Target: an electron affinity of 3.655 eV within 0.090 eV, among 12 single layers that contain selenium. Each candidate was calculated individually with MS2 using GPAW. Structural relaxation was carried out beforehand with PBE. The table below lists the band gap of each candidate as known from earlier calculations.

\begin{tabular}{lr}
\hline
candidate & band gap (eV) \\
\hline
GeSnSe2S2 & 0.516 \\
GeSnSe4 & 0.467 \\
As2Se3 & 0.825 \\
Bi2Se3 & 1.008 \\
Ge4Se3S & 1.322 \\
SnSe & 1.154 \\
PtSe2 & 1.513 \\
HfSe2 & 0.803 \\
GeSe & 1.226 \\
WMoSe2S2 & 1.581 \\
In2Se3 & 0.700 \\
Sb2Se3 & 0.658 \\
\hline
\end{tabular}

Within single layers that contain selenium, earlier results link a larger band gap to a smaller electron affinity in most cases. The candidates were chosen on this basis. The first candidate is HfSe2, with an electron affinity of 5.025 eV. Since the value exceeds the target, Ge4Se3S was taken next because of its larger band gap of 1.322 eV. The result is 3.375 eV. A straight line through the last two points reaches the target at a band gap of about 1.234 eV. Among the candidates not yet calculated, GeSe (1.226 eV) is closest and yields 3.396 eV. Since the value falls short of the target, SnSe was taken next because of its smaller band gap of 1.154 eV. The result is 3.620 eV. This crystal meets the criterion, and the search stops here.